Calculations with CHGNet 0.3.0 in the chgnet package, one candidate at a time, look for a maximum zone-centre phonon frequency without LO shift of 475 cm⁻¹ within 20 cm⁻¹ among 13 crystals of space group P6_3/mmc. The volume per atom of the candidates, from earlier calculations:

```
candidate  volume per atom (Å³)
NbC                      13.482
Ge                       23.867
Mg                       22.930
Li3P                     14.877
TaC                      13.252
CaGa2P2                  21.202
AlCuO2                   10.209
Si                       20.336
Ca                       42.204
ZrBeSi                   14.833
LiNbS2                   15.874
Al                       16.586
Ti2InC                   15.342
```

Previous results for crystals of space group P6_3/mmc mostly pair a larger volume per atom with a lower maximum zone-centre phonon frequency without LO shift, and candidates are chosen accordingly. The first candidate, Ge, gives 185 cm⁻¹. Below the target, so a smaller volume per atom is tried next. AlCuO2, at 10.209 Å³, gives 702 cm⁻¹. A straight line through the last two results gives a volume per atom of about 16.206 Å³. The nearest candidate left, LiNbS2 with 15.874 Å³, gives 307 cm⁻¹. By a straight line through the last two results, the target lies near a volume per atom of 13.465 Å³. NbC, at 13.482 Å³, comes nearest and gives 571 cm⁻¹. Linear estimate: volume per atom of about 14.352 Å³. Closest remaining candidate ZrBeSi (14.833 Å³) gives 479 cm⁻¹. Match found after five runs: this crystal meets 475 cm⁻¹ within tolerance.